## Selecting one of the films with (11-20) faces by its electron affinity

Among 12 films with (11-20) faces, one was sought whose electron affinity came to 4.2 eV, to within 0.1 eV. The candidates were calculated one by one with r2SCAN+D3(BJ), using VASP 6.6.1. The crystal structures had been relaxed beforehand with PBEsol. Values of the band gap, known for each candidate from earlier work, are given in the table below.

| candidate | crystal structure | film | band gap (eV) |
|---|---|---|---|
| Mg3Te2S(11-20) | P-3m1 | 10.0 Å | 1.020 |
| AlGaAsN(11-20) | R3m | 7.1 Å | 0.713 |
| NaBiS2(11-20) | R-3m | 8.0 Å | 2.115 |
| Cd2PCl(11-20) | – | 9 Å, P at the surface | 1.229 |
| NaSnN(11-20) | P6_3mc | 8.3 Å | 0.742 |
| Al3GaSb4(11-20) | R3m | 10.9 Å | 0.699 |
| Cd2HgSeS2(11-20) | P3m1 | 8.4 Å | 1.577 |
| MgSnN2(11-20) | R3m | 5.1 Å | 0.328 |
| Ga3In2As5(11-20) | R3m | 4.1 Å | 1.811 |
| Cd4BiPCl2(11-20) | – | 9 Å, Bi at the surface | 0.995 |
| SiGeSn2(11-20) | R3m | 8.6 Å, H-capped | 1.219 |
| Al4C3(11-20) | R-3m | 6.7 Å | 1.701 |

The selection was guided by earlier results for films with (11-20) faces, in which the electron affinity was mostly smaller where the band gap was larger. The first candidate was Ga3In2As5(11-20), whose electron affinity came out at 3.6 eV. Too low a value led to Cd2PCl(11-20), whose band gap of 1.229 eV was smaller. The calculation gave 4.3 eV. It was thus the crystal that had been looked for, with a result matching the target of 4.2 eV.